### Ge3Bi2Te6 (R3m): setting the mean nearest-neighbour distance by biaxial strain in the (0001) plane

At which biaxial strain in the (0001) plane does the mean nearest-neighbour distance of Ge3Bi2Te6 (R3m) reach 2.9204 Å, within 0.0007 Å? We answer this with LDA calculations in CP2K 2026.2. Only the settings -0.5, 0, +0.5 and +1 % are available for runs.

At 0 %, the calculation gives 2.9242 Å. Stretching a crystal usually moves its atoms apart. With the value so far too high, the search continues at −0.5 %, which yields 2.9202 Å. This is within the tolerance, so the search ends. The runs suggest, by interpolation, that exactly 2.9204 Å lies at about −0.475 %.